Candidates for a given minimum optical phonon frequency among crystals with the wurtzite structure

It is to be found which of 10 crystals with the wurtzite structure reaches a minimum optical phonon frequency of 39 cm⁻¹ to within 8 cm⁻¹. For this, PBE calculations in VASP are run on one candidate at a time. The following table lists the bulk modulus of the candidates, taken from earlier calculations.

| candidate | bulk modulus (GPa) |
|---|---|
| CdSe | 44.6 |
| BP | 162.4 |
| BAs | 132.3 |
| InN | 121.2 |
| AlN | 194.3 |
| CuBr | 42.6 |
| BeTe | 56.4 |
| ZnS | 69.4 |
| BN | 373.3 |
| InBi | 30.5 |

Earlier results for crystals with the wurtzite structure show that those with a higher bulk modulus mostly have a higher minimum optical phonon frequency. This trend is used to guide the choice of candidates.

A first calculation was made for AlN, giving 237 cm⁻¹. That is too high, so the next candidate should have a lower bulk modulus: CdSe, with a bulk modulus of 44.6 GPa. It gives 35 cm⁻¹. Since this crystal meets the target, it is taken as the result of the search, which required two runs.